From 9 crystals of space group R32, a crystal is to be identified whose effective electron mass is 0.385 mₑ, within 0.030 mₑ. The effective electron mass is obtained one candidate at a time from r2SCAN+rVV10 calculations in the unnamed plane-wave code. The table below lists the minimum direct gap of each candidate, as obtained in earlier calculations.

| candidate | minimum direct gap (eV) |
|---|---|
| PbGeO3 | 1.432 |
| GeSnO3 | 0.550 |
| Ga6AsN5 | 0.405 |
| MgHfAl2O6 | 4.523 |
| HfAl2PbO6 | 3.606 |
| BaHfAl2O6 | 3.819 |
| SrHfAl2O6 | 4.382 |
| Al6AsN5 | 1.052 |
| CaHfAl2O6 | 4.565 |

Among crystals of space group R32, a larger minimum direct gap has in earlier results mostly gone with a larger effective electron mass, and the search is guided accordingly. The search begins with CaHfAl2O6. Its effective electron mass is calculated to be 0.823 mₑ. As the value exceeds the target, the next candidate should have a smaller minimum direct gap. This is PbGeO3, at 1.432 eV, which gives 0.418 mₑ. A straight line through the last two results puts the target at a minimum direct gap of about 1.177 eV. Of the crystals left, Al6AsN5 comes nearest, with 1.052 eV. It gives 0.183 mₑ. The search therefore ends without a match. On the evidence of the results so far and the rule that guided the search, the wanted crystal should have a minimum direct gap between 1.052 eV and 1.432 eV, yet none of the untried candidates falls within that interval. The closest value obtained was that of PbGeO3, at 0.418 mₑ.